Among 12 crystals that contain aluminium, I am looking for one with a transverse speed of sound of 3.6 km/s, within 0.1 km/s. I calculate the transverse speed of sound one candidate at a time with PBEsol in the unnamed plane-wave code.

The following table lists the known mean atomic mass for each candidate.

```
candidate,structure,mean atomic mass (u)
ZnAlGaSiAs4,I-4,61.23
Ta6AlNi,Pm-3,146.42
AlGa3In2N6,P1,45.82
AlAg,NiAs type,67.43
Al5AsP3N,R3m,31.68
Ta2Al3C4,P6_3/mmc,54.54
AlGaIn3As5,Cm,81.58
AlRh7,Fm-3m,93.42
Al3NiCuRu,Amm2,50.71
Ti2Al2Cu2PtIr,P-4m2,83.01
LaScAlGaO6,R3,37.66
Ti2Al2Cu2PtRh,P-4m2,71.85
```

Earlier results for crystals that contain aluminium indicate that the transverse speed of sound tends to be lower when the mean atomic mass is higher, so I chose candidates with this in mind.

The first candidate is Ti2Al2Cu2PtRh, with a transverse speed of sound of 2.3 km/s. Since the result is too low, I moved to Al5AsP3N, whose mean atomic mass is lower at 31.68 u. The result is 3.6 km/s. With this result, I have found the crystal I was looking for, after two runs.